I looked for the pressure that brings the density of ZrSi2PbO8 (Pmmm) to 6.418 g/cm³, within 0.010 g/cm³, using PET-MAD-S 1.6 in UPET. Only 0, 2.5, 5, 7.5 and 10 GPa are available as settings for the runs, so intermediate values can't be checked directly.

I started at 0 GPa and got 6.178 g/cm³.

The current value is too low, and pressure raises the density. That makes 5 GPa the sensible next step. It gave 6.319 g/cm³.

Drawing a straight line through the last two results puts the target at roughly 8.5 GPa. The closest available setting, 7.5 GPa, gives 6.385 g/cm³.

Right direction, not enough distance. Going further to 10 GPa gives 6.449 g/cm³.

The target of 6.418 g/cm³ falls between the results for 7.5 GPa and 10 GPa, two neighbouring settings, yet neither one is close enough. 10 GPa comes nearest at 6.449 g/cm³. Interpolating linearly between them puts the target at roughly 8.8 GPa.

Here is the complete set of runs in the order they were made:

| pressure (GPa) | density (g/cm³) |
|---|---|
| 0 | 6.178 |
| 5 | 6.319 |
| 7.5 | 6.385 |
| 10 | 6.449 |